To find a Young's modulus of 66.3 GPa, within 1.0 GPa, among 10 crystals that contain selenium, we calculate the Young's modulus of single candidates in turn, with PET-MAD-S 1.6+D3(BJ) in UPET 0.3.1.

We start from values of volume per atom that were already calculated for every candidate:

```
candidate,structure,volume per atom (Å³)
Mg3Te2Se,I-4m2,30.5
ScSbTeSe2,R3m,27.2
ZrHfSe2S2,P3m1,23.8
Mg5Se2S3,R3m,23.7
PtSnSe2S2,Pm,22.2
Li6La2SeC2S,Cm,14.9
SbAsTeSe2,P2/m,26.6
Ga2Se5,C2/m,24.8
AlCd2AgSe4,I-42m,26.2
TiSnSe3S,P3m1,23.3
```

For crystals that contain selenium, earlier results suggest that volume per atom and Young's modulus mostly move in opposite directions. A candidate with a larger volume per atom is therefore likely to have a lower Young's modulus, and we choose accordingly.

Starting with Mg5Se2S3, we obtain 49.8 GPa. The value lies below the target. Moving to a smaller volume per atom, we calculate PtSnSe2S2, whose volume per atom is 22.2 Å³, and get 65.6 GPa. The search is finished, since this crystal comes close enough to 66.3 GPa. It took two runs.